The task is to find the biaxial strain in the (0001) plane at which InAlN2 (P3m1) has a minimum direct gap of 0.923 eV, to within 0.006 eV. The minimum direct gap is calculated with WC in Elk. The structures used here come from an earlier relaxation with PBEsol. Calculations can only be carried out at the following settings: -1.6, -0.8, 0, +0.8 and +1.6 %.

The first run, at -1.6 %, gives 0.851 eV. Next comes 0 %, which gives 0.922 eV. It is chosen because the first run, made at the extreme setting, gave a value that was too low, so only settings on the opposite side are left to try. The search is therefore complete after two runs, with the result within the tolerance.